This memo records a search for the share of Te replaced by S at which Ga2TeSe (single layer) has an in-plane Young's modulus of 63 N/m, within 1 N/m, using PET-MAD-S 1.6 in UPET 0.3.1. The set of permitted settings is 0, 33.3, 66.7 and 100 %. Runs outside this set are not possible.

Starting at 100 %, the calculation gives 79 N/m.

First run at an extreme setting: value too high. Remaining settings are all on one side. Next run: 66.7 %, result 73 N/m.

Drawing a straight line through the last two points puts the target near 11 %. The run at 0 %, the closest available setting, gives 63 N/m.

The result meets the target of 63 N/m within tolerance. The search ends after three runs.